**Biaxial strain in its plane and the ionisation energy of BiSbTe3 (single layer)**

Calculations with r2SCAN+rVV10 in VASP show at which biaxial strain in its plane the ionisation energy of BiSbTe3 (single layer) comes to 5.357 eV, within 0.010 eV. A separate relaxation with LDA gave the crystal structures used here. The calculations can be done at 0, +0.8, +1.6 and +3.2 % only.

The search begins at +3.2 %, with a result of 5.419 eV. The search started from an extreme setting. That run gave a value that was too high. All remaining settings therefore lie on one side. The next choice was +1.6 %, which gave 5.359 eV. The value falls within the tolerance. The search took two runs in all.